Using UPET 0.3.1 with PET-OMat-S, runs at several values of the biaxial strain in the (11-20) plane are made until the mean nearest-neighbour distance of BN (wurtzite) is within 0.002 Å of 1.552 Å. Runs are available only at the following settings: -2, -1, 0, +1 and +2 %.

The first calculation is done at 0 % and comes out at 1.566 Å. At this point the value is too high. We know that stretching a crystal usually moves its atoms apart. Following that, the next choice is -1 %, and the result is 1.553 Å. This meets the target: -1 %, with 1.553 Å.